Here we look for a share of Ru replaced by Pd that brings the lattice parameter b of AgIrRu2 (Pmmm) to 3.9085 Å. The tolerance is 0.0004 Å. The runs use MACE-MPA-0 in MACE. Only a fixed set of settings can be run: 0, 6.25, 12.5 and 25 %.

We start at 25 %. The result is 3.8871 Å. The first run sat at one end of the settings, and the value was too low. There is nowhere to go but the other way. So the next run uses 12.5 %, which gives 3.9069 Å. We moved in the right direction but fell short. So we go on to 6.25 %. It gives 3.9076 Å. Good direction, but we need more. At 0 % the result is 3.9086 Å. That is within the tolerance, so the search stops here. An interpolation between the runs puts exactly 3.9085 Å at roughly 0.62 %.